## Finding the biaxial strain in the (001) plane at which In2TeS (Fmmm) reaches a target strain normal to the plane

This section seeks the biaxial strain in the (001) plane that brings the strain normal to the plane of In2TeS (Fmmm) to 0.80 %, within 0.10 %. The calculations are done with r2SCAN in VASP. Within this work, runs are possible at -1.6, -0.8, +0.8 and +1.6 % and at no other settings.

With +0.8 % as the first setting, the result is −0.61 %. It is known that a crystal that is stretched in a plane usually gets thinner across it. With the present value too low, the next run therefore uses −0.8 %, which yields 0.55 %. Moving on in the same direction, the next run is at −1.6 % and gives 1.12 %. Between the neighbouring settings −1.6 % and −0.8 %, the results bracket the target of 0.80 % without either falling inside the tolerance. The search therefore finds no suitable setting. Closest is −0.8 %, which gives 0.55 %, and a straight line between the two results meets the target at about −1.15 %.